This entry tracks a search over biaxial strain in the (0001) plane for Co5Cu (P-6m2). The target is an in-plane stress of 11.004 GPa within 1.000 GPa, and each run uses PBE in VASP. Runs can be done at -3, -1.5, +1.5 and +3 % only.

Starting point -3 % yields -15.442 GPa. With the value too low and the fact that more stretching needs more tensile stress, -1.5 % is the next setting to run. It yields -7.007 GPa. A straight line through the last two runs reaches the target near +1.7 %. The nearest available setting is +1.5 %, which gives 5.791 GPa. Fitting a straight line to the last pair of runs points to about +2.7 %. At +3 %, the nearest setting on offer, the result is 10.547 GPa. Close enough to 11.004 GPa. Done after four runs.